The question was at which biaxial strain in the (100) plane the strain normal to the plane of FeCoNi (I4mm) reached -0.910 %, within 0.100 %. It was answered with SevenNet-0 calculations in SevenNet. Runs were available for -2, -1, +1 and +2 %, and only for these.

The first run, at -2 %, gave 1.097 %. It is known that a crystal that is stretched in a plane usually gets thinner across it. With the value too high, +1 % was chosen next and gave -0.415 %. The straight line through the last two points crossed the target at about +2.0 %. At +2 %, the nearest setting, the result was -0.956 %. The result lay within the tolerance of the target, so no further runs were made.